Search for a given mean nearest-neighbour distance among crystals of space group P3m1

Among 12 crystals of space group P3m1, one with a mean nearest-neighbour distance of 2.06 Å, within 0.03 Å, was sought. Candidates were calculated one after another with SevenNet-l3i5, using SevenNet. Each candidate's mean atomic mass had been known before the search and is given here.

```
candidate   mean atomic mass (u)
Hg2SeS                       128
ZrAlWC                        79
NiPt4Si5                      98
ZrHfWN3                       83
GaAlAs2                       62
Si2Sn3C3                      56
Ge7Sn                         78
Cd2HgSeS2                     95
TaCrRu2N4                     61
AlGa3Sb3As                    85
NbSi3C4                       28
HfSi2C3                       45
```

For crystals of space group P3m1, earlier results indicated that the mean nearest-neighbour distance was mostly larger where the mean atomic mass was higher. This rule guided the search.

ZrAlWC was calculated first. Its mean nearest-neighbour distance was 2.35 Å. To bring the value down, Si2Sn3C3 was calculated next, its mean atomic mass being 56 u and thus lower. The result was 2.07 Å. The crystal therefore met the requirement, and the search stopped here.